**Search among crystals of three elements for a given minimum optical phonon frequency**

Among 10 crystals of three elements, the workflow seeks one with a minimum optical phonon frequency within 4 cm⁻¹ of 76 cm⁻¹, calculating the minimum optical phonon frequency with PET-OMAD-S in UPET 0.3.1 for one candidate at a time. Earlier calculations give the volume per atom of each candidate:

| candidate | volume per atom (Å³) |
|---|---|
| ZnPtSn2 (P-3m1) | 20.8 |
| Hf3Ti4N7 (C2/m) | 10.3 |
| GeSn2Pb (P3m1) | 33.1 |
| TaNb2Ru3 (P4/mmm) | 15.5 |
| VAlC2 (P3m1) | 10.4 |
| Al7As5P2 (R3m) | 22.2 |
| Ga4In3N7 (R3m) | 13.1 |
| LiCoO2 (R-3m) | 7.9 |
| Ta2HgMo (Heusler) | 17.4 |
| Zr2Hf2N3 (R3m) | 13.2 |

Among crystals of three elements, earlier results show that a larger volume per atom mostly goes with a lower minimum optical phonon frequency. This guides the choice of candidates. First, VAlC2 is calculated. Its minimum optical phonon frequency is 148 cm⁻¹. The result lies above the target, so the search moves to a larger volume per atom. ZnPtSn2, at 20.8 Å³, gives 74 cm⁻¹. The search stops here, since this crystal matches 76 cm⁻¹.